The question was at which pressure the lattice parameter c of SiGe2 (Imm2) reached 5.3619 Å, within 0.0070 Å. We answered it with LDA calculations in CP2K. We could run the calculations at 0, 2, 4 and 8 GPa and at no other settings.

The search began at 0 GPa, which gave 5.5091 Å. So far the result was too high. It is known that pressure usually shortens the lattice parameters. That pointed to 4 GPa as the next setting. The run gave 5.4282 Å. The linear estimate from the last two runs was about 7.3 GPa. The nearest setting we could use was 8 GPa. There the value was 5.3606 Å. That met the tolerance. The search was over after three runs.